**Finding the right share of Al replaced by In for the lattice parameter c of Al2AsP (Cm)**

We looked for the share of Al replaced by In that brings the lattice parameter c of Al2AsP (Cm) to 7.22 Å, with a tolerance of 0.03 Å, using PET-OMAD-S in UPET. The calculations could be done at 0, 16.7, 50, 83.3 and 100 % only.

The run at 0 % comes out at 6.82 Å. The value from the first run, at the extreme setting, was too low. With only one direction left to go, we moved on to 16.7 %. This run gave 6.91 Å.

A linear estimate based on the last two runs gives about 74 %. We ran 83.3 %, as close to that as possible, and obtained 7.22 Å. That lies within the tolerance of the target, so no more runs are needed.